I wanted to find the pressure at which Sb2Te3 (R-3m) has a minimum optical phonon frequency of 65 cm⁻¹ (tolerance 1 cm⁻¹), so I ran VASP 6.6.1 with PBE+D3(BJ) at several settings. I can't choose the setting freely. The runs can be done at 0, 1.5, 3 and 6 GPa and at no other values.

I started at 0 GPa and got 52 cm⁻¹.

The value from my first run was too low, and that run had used the last setting available in that direction. That left one side only, so I tried 3 GPa and got 59 cm⁻¹.

A linear estimate from the two latest runs gives about 5.6 GPa. The nearest available setting is 6 GPa, and there the result was 65 cm⁻¹.

This meets the target of 65 cm⁻¹ within the tolerance, and I ended the search after three runs.

The table below collects the runs described above, in the order in which I made them.

```
pressure (GPa)  min. optical phonon at Γ (cm⁻¹)
0                                            52
3                                            59
6                                            65
```